Setting the band gap of AlIn4Sb5 (Imm2) by adjusting the pressure

Here the goal is a band gap of 1.034 eV for AlIn4Sb5 (Imm2), within 0.010 eV, and the setting to vary is pressure. All runs use HSE06 in VASP. Structures came from an earlier relaxation with PBEsol. As for the grid, it covers 0, 0.5, 1, 1.5 and 2 GPa and nothing in between, since no other settings could be run.

I began at 1.5 GPa and got 0.974 eV. That is too low, and one run doesn't show which way to go, so the second run is at 1 GPa. It gives 0.904 eV.

Linearly, the last two runs point to about 1.93 GPa. I used 2 GPa, the nearest setting, and got 1.041 eV. With that, the target is met within tolerance and no further runs are needed.